For LiAlO2 (R-3m), the strain along [0001] under uniaxial stress is sought at which the minimum direct gap equals 8.151 eV within a tolerance of 0.004 eV. The calculations are done with HSE06@PBE in GPAW. All calculations use crystal structures that had previously been relaxed with PBE. A run may be performed at each of the settings -1.5, -1, -0.5 and 0 %, but at no other setting.

The search begins at -1.5 %, where the result is 8.192 eV.

The first run, at the extreme setting, gave a value that was too high, which leaves only one direction open. The run at -0.5 % comes next and yields 8.150 eV.

This is within the tolerance, and the search ends here.

By interpolation between the runs, a value of exactly 8.151 eV corresponds to about -0.524 %.